This memo sets out a search for the thickness of a film with (100) faces giving MgSc2Ga2 (P4/mbm) a mean nearest-neighbour distance of 2.7485 Å within 0.0020 Å, using MACE-MPA-0 calculations in MACE. For this study, calculations are possible at 3.6, 7.2, 10.9 and 14.5 Å and at no other setting.

We began at 3.6 Å, which gives 2.7801 Å.

Because the first setting was at the edge of the range and its value was too high, the remaining settings all lie in one direction. 10.9 Å follows and returns 2.7492 Å.

That is close enough to the target, and the search stops at this point.